The task: find the biaxial strain in the (0001) plane at which the density of Zr6FeTe2 (P-62m) comes to 7.50 g/cm³, within 0.02 g/cm³. The runs use PET-OMat-S in UPET 0.3.1. The choice of settings is fixed. Calculations can be done at -3, -1.5, 0, +1.5 and +3 %, and at no other values.

Run one is at 0 %. It yields 7.44 g/cm³. Our value is too low. Because stretching a crystal usually lowers its density, the search moves toward -3 %. That run gives 7.61 g/cm³. Draw a straight line through the last two results. It hits the target at about -1.1 %. We run the nearest setting, -1.5 %, and get 7.51 g/cm³. It meets the tolerance. In total the search took three runs.